The question here is which of 12 crystals of space group Cm has an effective hole mass of 0.12 mₑ, within 0.02 mₑ. The effective hole mass is calculated for one candidate at a time with PBEsol in VASP 6.6.1.

Earlier calculations already provide the band gap for every candidate, and these values are collected in the following table.

| candidate | band gap (eV) |
|---|---|
| Zn5CdO6 | 0.38 |
| GaInBN3 | 1.25 |
| Ba4Y2ScAlSe10 | 1.29 |
| ScGe2BiTe4Se | 0.57 |
| Zn3HgTe3Se | 0.32 |
| ScAl3N4 | 3.62 |
| Al7InSb4As2P2 | 0.65 |
| Mg5TeSe3S | 1.54 |
| Al6Ga4InBSb12 | 0.64 |
| Cd5HgTe6 | 0.37 |
| Zn3Al3AsP2S3 | 1.70 |
| AlInSbP | 0.46 |

Earlier results for crystals of space group Cm indicate that a larger band gap mostly goes with a larger effective hole mass, and the workflow uses this to choose among the candidates.

The first candidate is ScAl3N4, whose effective hole mass comes out as 2.89 mₑ. This is too high, so the next candidate should have a smaller band gap. The choice is Zn3HgTe3Se, whose band gap is 0.32 eV, and it gives 0.12 mₑ. This crystal is therefore the one the search was looking for, and the search ends after two runs.